Screening crystals of two elements for a target effective hole mass

We are looking for a crystal with an effective hole mass of 0.79 mₑ, give or take 0.03 mₑ, among 10 crystals of two elements. Each candidate is calculated in turn with PBEsol, using Quantum ESPRESSO. Earlier calculations give the following values of minimum direct gap for the candidates.

```
candidate	minimum direct gap (eV)
Si9Ge (I-4m2)	0.41
GeC (R3m)	3.22
ZrC (zinc blende)	0.48
Si13Ge (Cm)	0.83
Sc2O3 (P-3m1)	3.91
SnS2 (I-42d)	1.74
BaTe (rock salt)	1.79
LiBr (rock salt)	4.99
Na2Te (antifluorite)	2.01
Li2S (antifluorite)	4.21
```

Previous results suggest that, for crystals of two elements, the effective hole mass is mostly larger where the minimum direct gap is larger. Candidates are picked with this in mind. A first run on LiBr returns an effective hole mass of 1.01 mₑ. Above target, hence a candidate with a smaller minimum direct gap: Sc2O3, with 3.91 eV, giving 0.79 mₑ. This crystal is the one sought, and the search ends.